**Reaching a target lattice parameter a in Li2La2Ti3O10 (I4/mmm) by varying the pressure**

The question: at which pressure does the lattice parameter a of Li2La2Ti3O10 (I4/mmm) reach 3.8020 Å, within 0.0020 Å? Calculations with PBEsol in VASP 6.6.1 answer it. Only the settings 0, 4, 8, 12 and 16 GPa are open to us.

First run: at 0 GPa, the result is 3.8362 Å.

So far the value is too high. We know that pressure usually shortens the lattice parameters. The search therefore moves to 8 GPa. The result is 3.8152 Å.

A linear estimate from the last two runs points to about 13.0 GPa. The closest setting we can use is 12 GPa. The result there is 3.8077 Å.

By a linear estimate, the target lies at about 15.0 GPa. The nearest setting available is 16 GPa, which yields 3.7976 Å.

12 GPa and 16 GPa are neighbouring settings. The target of 3.8020 Å lies between their results. Neither result is within the tolerance. The closest run is 16 GPa, at 3.7976 Å. A straight line between the two results reaches the target at about 14.3 GPa.